Which pressure gives BaF2 (fluorite) a bulk modulus of 80.6 GPa, within 3.0 GPa? We answer this with PBEsol calculations in VASP 6.6.1. The answer has to come from a fixed set of settings, because runs are possible only at 0, 4, 8 and 12 GPa.

We start with 12 GPa and obtain 115.7 GPa.

Our first choice is the setting at one end of the range, and the result is too high. Only one side is left to search. We continue with 8 GPa, which gives 99.0 GPa.

We fit a straight line to the last two runs and read off about 3.6 GPa. The run at 4 GPa, nearest to that, gives 81.2 GPa.

That value lies close enough to the target, 80.6 GPa, and we stop after three runs.